For Ti3MoCN3 (Amm2), I look for the biaxial strain in the (001) plane at which the mean nearest-neighbour distance comes to 2.0612 Å, within 0.0020 Å, using MACE-MPA-0 in MACE 0.3.16. Keep in mind that the setup allows -3, -2, -1 and 0 % and nothing else.

At 0 %, the first run comes out at 2.0923 Å. The value so far is too high. Since stretching a crystal usually moves its atoms apart, I move to -1 %, which gives 2.0862 Å.

Since the last step goes the right way without getting there, I try -2 %, further on, and get 2.0755 Å. A straight line through the last two runs reaches the target at about -3.3 %. The nearest setting available is -3 %, and it gives 2.0620 Å. That result is close enough to 2.0612 Å, and the search ends after four runs.